Which of 13 zinc-doped crystals has a substitution energy of 0.81 eV, within 0.20 eV? The substitution energy is calculated for one candidate at a time, with SevenNet-0+D3(BJ) in SevenNet. For each candidate, the distance to the site's neighbours was calculated earlier. These values appear below.

```
candidate   crystal structure                                                              defect  mean distance to neighbours (Å)
GaP                  wurtzite                                          Zn-doped, cell of 36 atoms                            2.356
Al3GaO6                    R3                                          Zn-doped, cell of 40 atoms                            2.093
Ga5InP6                  Pmm2                                          Zn-doped, cell of 24 atoms                            2.360
Ga3InSe4                 P3m1                                          Zn-doped, cell of 32 atoms                            2.468
MgCd5TeSe5                 Cm                                          Zn-doped, cell of 36 atoms                            2.488
Al3Ga2InN6               P3m1                                          Zn-doped, cell of 36 atoms                            2.064
CaMgSi2O6                C2/c                                          Zn-doped, cell of 40 atoms                            2.111
CsAlO2                  Fd-3m                                          Zn-doped, cell of 32 atoms                            1.951
CdCl2                    R-3m                                          Zn-doped, cell of 36 atoms                            2.495
ScAl2InO6               P-3m1                                          Zn-doped, cell of 30 atoms                            2.056
GaInSe2                 P-6m2                                          Zn-doped, cell of 32 atoms                            2.507
GaAgSe2                 I-42d                                          Zn-doped, cell of 40 atoms                            2.445
ScInCu2O4               P-3m1  Zn-doped, −1% biaxial strain in the (0001) plane, cell of 32 atoms                            2.124
```

For zinc-doped crystals, earlier results link a larger distance to the site's neighbours with a lower substitution energy in most cases. The choice of the next candidate followed this rule.

1. First, Zn-doped MgCd5TeSe5 is tried. It gives a substitution energy of -0.11 eV.
2. The result is below the target. So the next candidate has a smaller distance to the site's neighbours: Zn-doped Ga5InP6, at 2.360 Å. It gives 0.56 eV.
3. From the last two results, a linear estimate gives a distance to the site's neighbours of about 2.312 Å. The next candidate is Zn-doped GaP, with 2.356 Å. It gives 0.56 eV.
4. The value is too low. The search moves to a smaller distance to the site's neighbours. Zn-doped ScInCu2O4, with 2.124 Å, gives 0.75 eV.

The crystal meets the condition. The search took four runs.